The aim is to find which of 13 crystals of space group P3_121 has a volume per atom of 35.54 Å³, within 0.90 Å³. The volume per atom is calculated with PBE in VASP, one candidate at a time.

The table lists the known mean atomic mass of every candidate.

| candidate | mean atomic mass (u) |
|---|---|
| Sn | 119 |
| Os | 190 |
| Ta | 181 |
| PtSiGe3 | 88 |
| Bi | 209 |
| In2P | 87 |
| CdTe | 120 |
| LiF | 13 |
| BAs | 43 |
| Sb | 122 |
| CO2 | 15 |
| Be2Ge | 30 |
| Hf | 178 |

The choice is guided by earlier results for crystals of space group P3_121: where the mean atomic mass is higher, the volume per atom is mostly larger as well.

First, Ta is calculated: 18.29 Å³.

Too low, so we move to a higher mean atomic mass: Bi, with 209 u, gives 35.13 Å³.

This lies within tolerance, so this crystal is the one sought.